The question addressed is which of 9 crystals that contain tellurium has a volume per atom of 31.7 Å³, within 0.6 Å³. The volume per atom is calculated one candidate at a time with PBE in the unnamed code.

Known values of the mean atomic mass are available for every candidate, as listed here.

```
candidate         mean atomic mass (u)
HfTe4 (P-43m)                    137.8
Be4Cd4Te5O3 (P1)                  73.2
Cd3TeO2 (Pn-3m)                   82.8
Sn3Te2O (P6/mmm)                 104.6
Bi4Te3 (R-3m)                    174.1
HgTe (NiAs type)                 164.1
AsTe5 (R-3m)                     118.8
Be2Te (R3m)                       48.5
Zn2CdTe3 (R-3m)                  104.3
```

Earlier results for crystals that contain tellurium show that those with a higher mean atomic mass mostly have a larger volume per atom. This trend is used to guide the choice of candidates.

A first calculation was made for Zn2CdTe3, giving 29.9 Å³.

To bring the result up, a candidate with a higher mean atomic mass is needed. The next calculation is for AsTe5, with a mean atomic mass of 118.8 u, and gives 32.5 Å³.

A straight line through the last two results puts the target at a mean atomic mass of about 114.3 u. Of the remaining candidates, Sn3Te2O comes nearest (104.6 u), and it gave 31.6 Å³.

The target of 31.7 Å³ is met by this crystal, so the search is ended here.